Locating a specified formation energy among crystals that contain phosphorus

Among 10 crystals that contain phosphorus, one with a formation energy of -0.2566 eV/atom, within 0.0080 eV/atom, is sought. Calculations use PET-OMAD-S+D3(BJ) in UPET 0.3.1, one candidate per run. The table below gives the mean atomic mass of every candidate, which is known beforehand.

\begin{tabular}{lrr}
\hline
candidate & structure & mean atomic mass (u) \\
\hline
AlGeP & P3m1 & 43.5 \\
Cd2PI & P3m1 & 95.7 \\
NaSrIn3P4 & P-43m & 64.3 \\
Al3GaSbAs2P & Pm & 56.7 \\
GaInP2 & Aem2 & 61.6 \\
NaMgP & P6\_3mc & 26.1 \\
Al5In2As6P & Cm & 60.4 \\
Al5InP6 & Cm & 36.3 \\
Al4AsP3 & P-43m & 34.5 \\
Al4As3P & P-43m & 45.5 \\
\hline
\end{tabular}

Among crystals that contain phosphorus, mean atomic mass and formation energy mostly rise together in earlier results: a higher mean atomic mass goes with a higher formation energy. The search uses this.

NaMgP is calculated first. Its formation energy is -0.4246 eV/atom. The result is below the target, so the next candidate has a higher mean atomic mass: GaInP2, at 61.6 u. It gives -0.2545 eV/atom. The target of -0.2566 eV/atom is met by this crystal, and the search stops here.